The question is what number of layers brings the electron affinity of SiS2 (P4_2/nmc) to 3.851 eV, give or take 0.008 eV. It is settled by r2SCAN+D3(BJ) calculations in GPAW 26.7.0. Calculations are limited to 1, 2, 3 and 4 layers.

A first run is made at 4 layers. It gives 3.914 eV.

Since the first run sat at the edge of the available settings and its value was too high, the remaining settings all lie on one side. Of these, 2 layers is tried next and gives 3.856 eV. That is within the tolerance, so the search ends here.